Which of 11 crystals that contain zinc has a volume per atom of 14.3 Å³, within 0.8 Å³? The volume per atom is calculated with PBEsol in VASP, one candidate at a time.

The table gives the mean atomic mass, already known, for every candidate.

```
candidate           mean atomic mass (u)
ZnAg (CsCl type)                   86.62
MgZn7S8 (Pm)                       46.15
MgZn3S4 (Pmn2_1)                   43.59
Zn2Cd2TeSe3 (R3m)                  90.01
La2TiZnO6 (Fm-3m)                  48.71
ZnCd2Te3 (P3m1)                   112.17
CaZn9Co2 (P6/mmm)                  62.20
Mg2ZnCdSe4 (P4mm)                  67.79
Zn2Cd4Te5Se (Pmm2)                108.11
Mg3Zn2CdTe6 (P3m1)                 90.14
TiZnNi2 (Heusler)                  57.66
```

For crystals that contain zinc, earlier results link a higher mean atomic mass mostly to a larger volume per atom. The search uses this to choose candidates. For TiZnNi2, the first candidate, the volume per atom is 12.1 Å³. The result is too low, so CaZn9Co2 follows, with a higher mean atomic mass of 62.20 u. It yields 14.6 Å³. The result is within the tolerance, and this crystal is the one sought.